Finding the strain along [100] under uniaxial stress at which WMoO6 (P4/n) reaches a wanted density

We look for the strain along [100] under uniaxial stress at which WMoO6 (P4/n) has a density of 5.807 g/cm³ (to within 0.009 g/cm³), using PBEsol in VASP 6.6.1. Runs can be performed at -2, -1, 0, +1 and +2 %, but not at any intermediate setting.

Starting at 0 %, we obtain 5.788 g/cm³. Because stretching a crystal usually lowers its density, a value that is too low points toward -2 %. That run gives 5.879 g/cm³.

The target lies between the results at -2 % and 0 %, so we try -1 % in between, which gives 5.835 g/cm³. Between the neighbouring settings -1 % and 0 % the result passes through 5.807 g/cm³, yet neither run falls within the tolerance. Of the two, 0 % is closer, giving 5.788 g/cm³. Interpolating linearly, we expect the target at roughly -0.4 %.